Goal of this workflow: among 9 crystals that contain magnesium, find one whose bulk modulus is within 4.0 GPa of 27.6 GPa. The candidates are calculated one at a time in VASP 6.6.1 at the PBE level. From earlier calculations, the formation energy of every candidate is already known:

| candidate | structure | formation energy (eV/atom) |
|---|---|---|
| MgCdTe2 | P3m1 | −0.66 |
| MgZnRh4O8 | F-43m | −1.12 |
| LiMg2Ga | Heusler | −0.18 |
| MgZnSe2 | P3m1 | −0.97 |
| Mg4HfSiO8 | C2/m | −2.83 |
| Mg3Cd3TeSe2S3 | P31m | −0.90 |
| Li4Mg3Bi | Im-3m | −0.20 |
| MgCd3Te2S2 | P3m1 | −0.68 |
| MgCdSeS | Pmm2 | −0.97 |

Among crystals that contain magnesium, a higher formation energy has mostly gone with a lower bulk modulus in earlier results, and the search uses this to choose candidates. The first candidate is MgCd3Te2S2, and its bulk modulus comes out at 42.0 GPa. That is too high, so we move to a crystal with a higher formation energy: MgCdTe2, at −0.66 eV/atom. It gives 34.6 GPa. Above target. Going to a higher formation energy, we calculate Li4Mg3Bi (−0.20 eV/atom) and get 28.0 GPa. The result lies within the tolerance, which makes this crystal the answer.